Calculations with PET-OMat-S, carried out in UPET 0.3.1, were used to determine the share of Ga replaced by Al at which the lattice parameter a of GaBN2 (R3m) equals 2.8967 Å within 0.0020 Å. Results exist for the settings 0, 33.3, 66.7 and 100 % only. Intermediate settings were not computed.

The run at 100 %, the first of the series, gives 2.8668 Å. A value that is too low at the outermost setting leaves only one direction open. This was the outcome of the first run, and the search continued with 33.3 %, which gave 2.8956 Å. The result is close enough to 2.8967 Å, so no further runs are needed. The search took two runs.